**Finding the thickness of a film with (100) faces that gives SnSiO4 (P-42_1m) the right mean nearest-neighbour distance**

To settle which thickness of a film with (100) faces yields a mean nearest-neighbour distance of 1.738 Å for SnSiO4 (P-42_1m), within 0.004 Å, a series of r2SCAN calculations was run in the unnamed code. Because runs can only be performed at 4.5, 6.8, 9.1 and 11.3 Å, the question comes down to choosing among these settings.

A first calculation at 9.1 Å yields 1.747 Å. This result is above the target, and one run alone cannot show which way the setting should move, so the next run is made at 4.5 Å, giving 1.681 Å. As the target sits between the results at 4.5 Å and 9.1 Å, the setting 6.8 Å in between is tried next. The result is 1.736 Å. The result sits close enough to the target to count as a hit, and the search finishes after three runs.